Target: a density of 3.12 g/cm³, within 0.20 g/cm³, for one of 9 crystals of two elements. Calculations are done one at a time with PBE in GPAW 26.7.0. Listed below is the mean atomic mass of every candidate, known in advance.

| candidate | mean atomic mass (u) |
|---|---|
| V3Ni (Pm-3n) | 52.88 |
| HfW2 (cubic Laves) | 182.06 |
| Ti2Sb (I4/mmm) | 72.50 |
| CuSe2 (Pnnm) | 73.83 |
| Ta2Te5 (I4/mmm) | 142.84 |
| InBi (R-3m) | 161.90 |
| Si2C (C222_1) | 22.73 |
| VNi2 (Immm) | 56.11 |
| SiO2 (Pna2_1) | 20.03 |

Guide for the choice: in earlier results for crystals of two elements, mean atomic mass and density mostly rise together. For V3Ni, taken first, the density is 6.87 g/cm³. The result is above target. Next comes SiO2, whose mean atomic mass is lower at 20.03 u, and it gives 2.16 g/cm³. The last two results, joined by a straight line, point to a mean atomic mass of about 26.73 u. Taking Si2C, at 22.73 u, gives 3.02 g/cm³. The value for Si2C, 3.02 g/cm³, meets the target.